Which of 10 crystals that contain tantalum has an effective electron mass of 1.7 mₑ, within 0.1 mₑ? We calculate the effective electron mass one candidate at a time with PBE in the unnamed code. For each candidate, the band gap is known from earlier calculations:

```
candidate    structure  band gap (eV)
TaNbP2O10         P4mm           3.25
TaAlPb2O6        Fm-3m           2.74
Sc2TaNbO8           P2           3.64
KTaBi2O6          P4mm           1.72
TaAu3Se3S          R3m           0.36
Ba2NaTa3O10     P4/mmm           2.20
Li2TaPO6           R-3           3.55
KLa2TaO6          P4mm           2.12
TaVO4           Cmc2_1           0.39
Mg2TaAlO6        Fm-3m           1.60
```

We use a trend from earlier results for crystals that contain tantalum: where the band gap is larger, the effective electron mass is mostly larger. The search begins with Sc2TaNbO8. The result is 2.0 mₑ. Above target. TaNbP2O10 has a smaller band gap, 3.25 eV, and gives 1.6 mₑ. That matches 1.7 mₑ. The search ends after two runs.